**Locating a specified minimum direct gap among films that contain calcium**

The search covers 12 films that contain calcium. Target: a minimum direct gap of 3.6 eV, tolerance 0.2 eV. Each candidate is calculated separately with PBEsol in the unnamed plane-wave code.

Candidate mean nearest-neighbour distances from earlier calculations are tabulated below.

| candidate | crystal structure | film | mean nearest-neighbour distance (Å) |
|---|---|---|---|
| Sr2Ca2Bi2O(100) | Imm2 | 4.8 Å | 2.675 |
| Ca2NCl(11-20) | R-3m | 9.0 Å | 2.419 |
| Ca2SnO4(100) | Pbam | 8.6 Å | 2.123 |
| CaMoO4(101) | I4_1/a | 14.2 Å | 1.869 |
| Ca2PbF6(10-10) | P-3m1 | 6.8 Å | 2.232 |
| CaSnO3(11-20) | R-3 | 5.5 Å | 2.056 |
| Ca2SF2(10-11) | P-3m1 | 9.0 Å | 2.291 |
| CaSO4(100) | Cmcm | 3.5 Å | 1.632 |
| Ca3CdO4(110) | P4/mmm | 7.1 Å | 2.330 |
| SrCaSbI(110) | P4/mmm | 6.6 Å | 3.170 |
| Ca2BrCl3(11-20) | P-6m2 | 4.7 Å | 2.654 |
| SrCaTe2(110) | P4/mmm | 19.4 Å | 3.186 |

Guide for films that contain calcium: a larger mean nearest-neighbour distance mostly means a smaller minimum direct gap, according to earlier results.

The search starts with Ca2SnO4(100), which gives 1.8 eV. The result is below the target, so the next candidate has a smaller mean nearest-neighbour distance: CaSO4(100), at 1.632 Å. It gives 5.2 eV. A straight line through the last two results places the target at a mean nearest-neighbour distance of about 1.863 Å. Of the remaining candidates, CaMoO4(101) is nearest, at 1.869 Å, and gives 3.5 eV. This crystal is the one sought. The search is complete.